Calculations with PET-OMat-S in UPET 0.3.1 are used to find the pressure at which Al (fcc) has a change in volume per atom of -8.6 %, within 0.4 %. The set of permitted settings is limited to 3, 6, 9 and 12 GPa.

A first calculation at 6 GPa gives -6.1 %. With one result too high and no direction known, the next run goes to 3 GPa. It gives -3.5 %. The last two runs define a straight line that meets the target at about 8.9 GPa. The nearest possible setting, 9 GPa, yields -8.8 %. With -8.8 % at 9 GPa, the target of -8.6 % is met after three runs.

The table below lists all runs described above, in the order in which they were made.

\begin{tabular}{lr}
\hline
pressure (GPa) & change in volume (\%) \\
\hline
6 & -6.1 \\
3 & -3.5 \\
9 & -8.8 \\
\hline
\end{tabular}